## Finding the shear strain between [010] and [100] that gives Hf2Sn2Se3S5 (Cm) the wanted mean nearest-neighbour distance

The question is at which shear strain between [010] and [100] the mean nearest-neighbour distance of Hf2Sn2Se3S5 (Cm) reaches 2.601 Å, within 0.002 Å. We answer it with optB88-vdW calculations in CP2K. We can only run the calculation at a fixed set of settings, namely 0, +1.5, +3 and +4.5 %.

At 0 %, the first calculation comes out at 2.604 Å. So the opening run was at the edge of the range, and it gave too high a value. There is no room to go further out, which means every remaining candidate is on one side. We take +3 % next and get 2.584 Å. We've bracketed the target between 0 % and +3 %. So we go to +1.5 %, between the two, and get 2.600 Å. This is close enough to the target of 2.601 Å, and we can stop. Interpolating between the runs, we'd hit exactly 2.601 Å at about +1.13 %.

Here are all the runs described above, in the order they were made.

```
strain (%)  mean nearest-neighbour distance (Å)
0                                         2.604
3                                         2.584
1.5                                       2.600
```